# Search among crystals that contain selenium for a crystal with a prescribed band gap

We sought which of 10 crystals that contain selenium has a band gap of 1.7 eV, within 0.1 eV, calculating the band gap one candidate at a time with HSE06@PBE in GPAW 26.7.0. The geometries were taken from earlier relaxations performed with PBEsol.

Each candidate's mean atomic mass, known in advance, is listed below.

| candidate | mean atomic mass (u) |
|---|---|
| Mg3Zn3Te2Se4 (Cm) | 70.01 |
| Hg3PbTe2Se2 (Cm) | 152.76 |
| Cd4Pb2SeS5 (P3m1) | 91.94 |
| MgZnHgSe3 (Cm) | 87.86 |
| Zn5TeSe2S2 (Imm2) | 67.66 |
| MgZn5Se6 (Pmm2) | 68.75 |
| Mg5ZnSe6 (C2/m) | 55.06 |
| YAlSe3 (P6_3/mmc) | 70.56 |
| Ba2SeS3 (P1) | 74.97 |
| Sr3SeO2 (I4/mmm) | 62.30 |

For crystals that contain selenium, earlier results indicate that the band gap is mostly smaller where the mean atomic mass is higher. We use this to guide the choice.

1. For the first candidate, Hg3PbTe2Se2, the calculation gives 0.8 eV.
2. Since the result falls short of the target, we moved to a lower mean atomic mass and calculated Cd4Pb2SeS5 (91.94 u), obtaining 1.5 eV.
3. A linear estimate from the last two results places the target near a mean atomic mass of 74.56 u. The closest remaining candidate is Ba2SeS3, with 74.97 u. It gives 2.0 eV.
4. On a linear estimate, the target should be met at a mean atomic mass near 85.15 u. MgZnHgSe3, with a mean atomic mass of 87.86 u, is the nearest of the remaining crystals and gives 1.7 eV.

As this value agrees with 1.7 eV within the tolerance, this is the crystal sought, and the search ends here.